Rigid-ion Morse calculations in LAMMPS locate the biaxial strain in the (001) plane that gives SrZrO3 (I4/mcm) an in-plane stress of −8.868 GPa, within 0.800 GPa. We can run calculations only at -2.4, -1.2, +1.2 and +2.4 %.

A first calculation at −1.2 % returns −4.282 GPa. The current result is too high, and more stretching needs more tensile stress. The search therefore tries −2.4 % next and obtains −9.090 GPa. That meets the target of −8.868 GPa within the tolerance, and the search stops.